Selection by formation energy among crystals that contain bismuth

The aim is to find which of 14 crystals that contain bismuth has a formation energy of -1.61 eV/atom, within 0.09 eV/atom. The formation energy is calculated for one candidate at a time with PBE in CP2K.

The volume per atom of each candidate, known from earlier calculations, is listed in the following table.

| candidate | structure | volume per atom (Å³) |
|---|---|---|
| CaMg2Bi2 | P-3m1 | 31.205 |
| Sr4NbBiO8 | C2/m | 17.052 |
| Hg2BiBr | R3m | 40.262 |
| BiSbO4 | C2/c | 13.900 |
| Hf3Ru3BiAsP | P-6 | 17.449 |
| Ba2NbBiO6 | P4/mmm | 16.533 |
| Y4Pd4SiBi | P4/m | 22.148 |
| Li2NbBiO6 | Amm2 | 15.569 |
| BaFePbBiO6 | F-43m | 14.668 |
| TiAlRuBiO6 | R3 | 11.547 |
| Ca4SnBi | P4mm | 34.523 |
| Ga4Bi3As | Amm2 | 31.178 |
| LaV2BiO8 | I-4m2 | 15.326 |
| Ni4BiAs3 | Pmm2 | 16.151 |

Earlier results for crystals that contain bismuth show that a larger volume per atom mostly goes with a higher formation energy. This tendency guided the choice of candidates.

The first calculation, for LaV2BiO8, yields a formation energy of -2.44 eV/atom.

The result lies below the target, so Hf3Ru3BiAsP, whose volume per atom is larger at 17.449 Å³, is calculated next. It yields -0.61 eV/atom.

From the last two results, a linear estimate gives a volume per atom of roughly 16.289 Å³. The nearest remaining candidate, Ni4BiAs3, has 16.151 Å³ and gives -0.14 eV/atom.

The result for Ni4BiAs3 moved away from the target, contrary to the rule of thumb, so the volume per atom does not alone determine the outcome. The search continues. To lower the result, a candidate with a smaller volume per atom is selected: Li2NbBiO6 (15.569 Å³), giving -1.64 eV/atom.

Its value lies within the tolerance, and it is thus the crystal sought.